For ZrTaSi2 (P2_1/m), we look for the strain along [001] under uniaxial stress that brings the volume per atom to 15.973 Å³, to within 0.005 Å³, using PET-OMAD-S calculations in UPET. Runs can be done only at -2.4, -1.6, -0.8 and 0 %, and at no other settings.

The first run, at 0 %, gives 16.039 Å³.
The value so far is too high. Since stretching a crystal usually gives it more volume, the next run uses −1.6 %, which gives 15.933 Å³.
By a linear estimate from the last two points, the target sits at about −1.00 %. The run at −0.8 %, the closest available, gives 15.974 Å³.
That is within tolerance of the target, so the search stops here after three runs.